The volume per atom of TaSiC2 (P3m1) should reach 12.077 Å³, within 0.020 Å³. The biaxial strain in the (0001) plane needed for this is found by PET-OMAD-S calculations in UPET 0.3.1. Runs can be made at -1, -0.5, 0, +0.5 and +1 % and at no other settings.

The run at -0.5 % comes first and gives 12.125 Å³. Because stretching a crystal usually gives it more volume, a value that is too high points to the next setting, -1 %. It gives 12.042 Å³. The target of 12.077 Å³ lies between the results for -1 % and -0.5 %, which are neighbouring settings, yet neither result is within tolerance. The search ends without a match. The nearest result, 12.042 Å³, comes from -1 %. Linear interpolation places the target at about -0.79 %.